The density of YPd3I2N2 (Cc) was to be brought to 6.53 g/cm³, within 0.02 g/cm³, by choosing the biaxial strain in the (001) plane. Each run used PBE in the unnamed plane-wave code. Runs were possible only at -4.5, -3, -1.5 and 0 %.

At 0 %, the first run gave 6.16 g/cm³. The value so far was too low. Since stretching a crystal usually lowers its density, the next run used -1.5 %, which gave 6.28 g/cm³. From a straight line through the last two points, the target lay at about -4.6 %. A run at the nearest available setting, -4.5 %, returned 6.54 g/cm³. This met the target: at -4.5 % the result was 6.54 g/cm³, after three runs.